For CS2 (rutile), I need the pressure that brings the minimum direct gap to 4.292 eV, within 0.090 eV. The runs use DD-r2SCANH in VASP 6.6.1. The structures were relaxed beforehand with HSE06+D3. Runs are possible at 0, 1.5, 3 and 4.5 GPa only.

At 1.5 GPa the result is 4.757 eV.

That is above the target. I cannot yet tell the direction, so I run 4.5 GPa as well. Result: 3.943 eV.

Drawing a straight line through the last two results, I expect the target at about 3.2 GPa. At 3 GPa, the nearest setting, the result is 4.277 eV.

This is close enough to 4.292 eV. The search ends after three runs.